We search 11 crystals of space group Pmc2_1 for a Young's modulus of 104.35 GPa, within 8.00 GPa, calculating one candidate after another with PBEsol in the unnamed code. Earlier calculations provide the formation energy for every candidate, listed in the following table.

| candidate | formation energy (eV/atom) |
|---|---|
| VCo2WSi2 | -0.571 |
| TiSiO4 | -2.925 |
| Na2SrCdSb2 | -0.619 |
| HfMoO5 | -2.409 |
| Ba2Cl3F | -2.948 |
| NiIrGe2 | -0.362 |
| SrTaNO2 | -2.496 |
| NiIrSi2 | -0.663 |
| MgZnSe2 | -0.928 |
| AlCdNO | -1.320 |
| HfWO5 | -2.494 |

Earlier results for crystals of space group Pmc2_1 show that those with a higher formation energy mostly have a higher Young's modulus. We use this to choose the next candidate.

We start with Ba2Cl3F: 29.32 GPa. Since that is too low, we choose HfWO5, with a higher formation energy of -2.494 eV/atom, and obtain 32.64 GPa. The result falls short, so we pick AlCdNO, whose formation energy is higher at -1.320 eV/atom. We get 139.72 GPa. Too high. We move to a lower formation energy and take HfMoO5, with -2.409 eV/atom, which gives 32.74 GPa. After four runs, the picture is this: the rule points to a formation energy somewhere from -2.409 eV/atom to -1.320 eV/atom, and we have no untried candidate inside that range. The nearest result came from AlCdNO, with 139.72 GPa.